This record addresses the following question: at which strain along [1-100] under uniaxial stress does the volume per atom of Nb3VSiC3 (P3m1) reach 11.643 Å³, within 0.007 Å³? The answer is determined by calculations with PET-OMAD-S in UPET 0.3.1. The search is restricted to the computed settings, namely -3, -2, -1 and 0 %.

The search begins at −1 %, where the result is 11.691 Å³.

As stretching a crystal usually gives it more volume, and the value obtained so far was too high, the search continued with −2 %. The result was 11.644 Å³.

With this result the target of 11.643 Å³ is met within the tolerance, and the search ends.